Finding the share of Te replaced by O that gives ZnTe (zinc blende) the mean nearest-neighbour distance we want

For ZnTe (zinc blende), we look for the share of Te replaced by O that brings the mean nearest-neighbour distance to 2.28 Å, within 0.03 Å. Each run uses PBEsol in VASP. Here the calculations cover 0, 25, 75 and 100 % and no other settings.

Running first at 100 %, we get 1.97 Å. Starting at an end of the range, we get a value that is too low. That leaves one direction to search in. 75 % comes next and gives 2.10 Å. Fitting a straight line to the last two results, we land at roughly 40 %. The closest setting is 25 %, and there we get 2.28 Å. We are within the tolerance now, so we can stop. In total it takes three runs.

The table below lists every run from above, in the order we ran them.

```
share replaced (%)  mean nearest-neighbour distance (Å)
100                                                1.97
75                                                 2.10
25                                                 2.28
```